# Worked exercise: setting the effective hole mass of Bi2Te2S (single layer) through the strain along a shortest lattice vector under uniaxial stress

The exercise asked at which strain along a shortest lattice vector under uniaxial stress the effective hole mass of Bi2Te2S (single layer) reached 0.27 mₑ, within 0.01 mₑ. Calculations with PW91 in FLEUR were used to answer it. The structures used here had first been relaxed with a different method, PBE. The available settings were 0, +1.2, +2.4 and +3.6 %, and no calculations were made between or beyond them.

The search started with a run at 0 %, which gave 0.36 mₑ. With the first run at the end of the available range and its result too high, every remaining candidate lay on one side. We took +2.4 % next and obtained 0.27 mₑ. With the result inside the tolerance around the target of 0.27 mₑ, the search finished after two runs.